# Finding the share of As replaced by P that gives InAs (zinc blende) the wanted linear thermal expansion coefficient at 300 K

The question is at which share of As replaced by P the linear thermal expansion coefficient at 300 K of InAs (zinc blende) reaches 6.21 ×10⁻⁶/K, within 0.10 ×10⁻⁶/K. We answer it with PET-OMAD-S calculations in UPET. We can only run the calculation at a fixed set of settings, namely 0, 25, 50, 75 and 100 %.

Starting at 75 %, the result is 4.64 ×10⁻⁶/K. We're below the target, and from one run we can't see which way to go. The next run, at 25 %, gives 5.45 ×10⁻⁶/K. The last step helped but didn't get us there, so we push on to 0 %, which gives 6.20 ×10⁻⁶/K. So the answer is 0 %, where the result is 6.20 ×10⁻⁶/K. It took three runs to get there.

The runs from the steps above are collected in the table below, in order.

```
share replaced (%),linear thermal expansion at 300 K (×10⁻⁶/K)
75,4.64
25,5.45
0,6.20
```